I want the biaxial strain in the (11-20) plane at which ZnSnN2 (R3m) has a volume per atom of 14.141 Å³, to within 0.030 Å³. The runs are SevenNet-0 calculations in SevenNet 0.13.0. My calculations are restricted to 0, +0.75, +1.5 and +2.25 %, so the answer has to come from those runs.

First run at 0 %: 14.054 Å³. The value so far is too low. Since stretching a crystal usually gives it more volume, I moved to +0.75 %, which gives 14.192 Å³. I end the search without a match. 14.141 Å³ lies between the results for 0 % and +0.75 %, which are neighbours, yet both miss by more than the tolerance. +0.75 % comes nearest with 14.192 Å³. Interpolating linearly between them, I would expect 14.141 Å³ at about +0.47 %.